This brief looks among 9 crystals of space group Cmc2_1 for one with a formation energy of -2.08 eV/atom, with a tolerance of 0.08 eV/atom. Runs use PBE in SIESTA, one candidate at a time.

The table shows the mean atomic mass, which is known for all candidates.

| candidate | mean atomic mass (u) |
|---|---|
| Li2SiO3 | 15 |
| AlGa2P3 | 43 |
| Sc2SiO5 | 25 |
| K2SiO3 | 26 |
| NaCuO2 | 30 |
| CuAu2Sn3 | 136 |
| Ti2N2O | 28 |
| Na2SiO3 | 20 |
| Ni4Si3Ge | 49 |

Within crystals of space group Cmc2_1, earlier results link a higher mean atomic mass to a higher formation energy in most cases. I let this steer the search. The first candidate is NaCuO2, and its formation energy comes out as -0.91 eV/atom. Too high. I pick Li2SiO3, with a lower mean atomic mass of 15 u, and get -2.50 eV/atom. Drawing a straight line through the last two points, I expect the target at a mean atomic mass of roughly 19 u. I pick Na2SiO3 (20 u) and get -2.34 eV/atom. That is too low, so I turn to a crystal with a higher mean atomic mass: Ti2N2O, at 28 u. It gives -2.04 eV/atom. This crystal fits the requirement. Search complete.